The aim is to find the share of Sb replaced by As at which the mean nearest-neighbour distance of GaIn5Sb5P (Cm) reaches 2.69 Å within 0.01 Å. Each run uses WC in SIESTA 5.4.2. Only the settings 0, 20, 60, 80 and 100 % are available for calculation.

A first calculation at 80 % gives 2.59 Å. The result is below the target. A second run at 100 % is needed to find the direction. It gives 2.56 Å. From a straight line through the last two results, the target lies at about 13 %. The next run is at 20 % and gives 2.66 Å. The last step went the right way but not far enough. The next run, further on at 0 %, gives 2.69 Å. This result matches the target of 2.69 Å within the tolerance. The search ends here, after four runs.